Aim of these runs: find the share of C replaced by B at which the maximum gap near the Fermi level of K2CO3 (C2/c) comes to 3.837 eV within 0.002 eV. Method: PBEsol, program: the unnamed code. My calculations are restricted to 0, 8.33, 12.5 and 25 %, so the answer has to come from those runs.

The first setting I try is 25 %. Result: 3.726 eV.
The first run already sat at an end of the available settings and gave a value that is too low. Only one direction is left to try. I took 12.5 %, which gives 3.830 eV.
The value moved toward the target without reaching it, so I continue to 8.33 % and get 3.836 eV.
The result matches the target of 3.837 eV closely enough, so I end the search.